**Matching a set surface energy: survey of films that contain strontium**

We require a crystal, from 11 films that contain strontium, whose surface energy is 1.18 J/m² (tolerance 0.04 J/m²). Each candidate is calculated in turn with VASP at the PBEsol level. The mean nearest-neighbour distance of each candidate is known from earlier calculations and is listed below.

```
candidate        crystal structure    film  mean nearest-neighbour distance (Å)
SrB6(110)                    Pm-3m  14.8 Å                                1.877
BaSrI2F2(11-20)               R-3m   6.4 Å                                2.832
Sr2MgWO6(100)                 I4/m   8.3 Å                                1.985
Sr2Si(110)                    Pnma   6.4 Å                                3.002
SrFe2As2(101)               I4/mmm  11.1 Å                                2.443
SrHfO3(100)                 I4/mcm   5.7 Å                                2.076
SrCo2As2(101)               I4/mmm   7.4 Å                                2.423
SrCaN(110)                    P2/m   6.3 Å                                2.349
SrMgSe2(110)                P4/mmm   5.9 Å                                2.759
Sr3P4(010)                    Fdd2   4.3 Å                                2.566
SrCO3(001)                    Pnma   4.2 Å                                1.527
```

Past results for films that contain strontium suggest that a larger mean nearest-neighbour distance mostly means a lower surface energy, and this is used to guide the search.

Starting with SrMgSe2(110), the surface energy comes out at 0.29 J/m². The value falls short of the target. We therefore moved to SrCaN(110), whose mean nearest-neighbour distance is smaller at 2.349 Å, and obtained 0.58 J/m². Next comes SrHfO3(100), chosen for its smaller mean nearest-neighbour distance of 2.076 Å because the last result was too low, and it yields 1.19 J/m². The result lies within tolerance of the target of 1.18 J/m², so the search closes with this crystal.